For Si (diamond), the share of Si replaced by C is sought at which the lattice parameter a equals 4.589 Å, within 0.200 Å. Calculations with PBEsol, carried out in Quantum ESPRESSO, provide the answer. Only the settings 0, 12.5, 62.5, 87.5 and 100 % are accessible to calculation.

Starting at 0 %, one obtains 5.432 Å. The search began at a setting at the edge of the range, where the value proved too high. This leaves settings on a single side, of which 62.5 % comes next. Its result is 4.178 Å.

Since the results at 0 % and 62.5 % lie on either side of the target, a setting between them, 12.5 %, is chosen next. The value obtained is 5.158 Å. Although the target of 4.589 Å is enclosed by the results for 12.5 % and 62.5 %, two neighbouring settings, both miss the tolerance. The best available setting is therefore 62.5 %, with 4.178 Å. By linear interpolation, the target would be reached at about 42 %.